The aim is to find the strain along [100] under uniaxial stress that brings the minimum direct gap of Al2SiO5 (P-1) to 6.872 eV, within a tolerance of 0.007 eV. The calculations are carried out with r2SCAN in VASP 6.6.1. It should be recorded that runs were possible at -2.4, -1.6, -0.8 and 0 % and at no other settings.

The series began at 0 %, with a result of 6.751 eV. Since the first run already sat at the end of the range and fell short of the target, the only settings left to test are on the opposite side. Setting -0.8 % was taken next and gave 6.804 eV.

The last two results, joined by a straight line, indicate roughly -1.83 %. At -1.6 %, the closest setting, the result was 6.850 eV. The target was approached but not reached. The next run was therefore made further along, at -2.4 %, and it gave 6.886 eV. The target of 6.872 eV is bracketed by the results for -2.4 % and -1.6 %, which are neighbours among the available settings. Both miss the tolerance, so no setting is accepted. The result for -2.4 % is the closest, at 6.886 eV. By linear interpolation the target would be reached at about -2.09 %.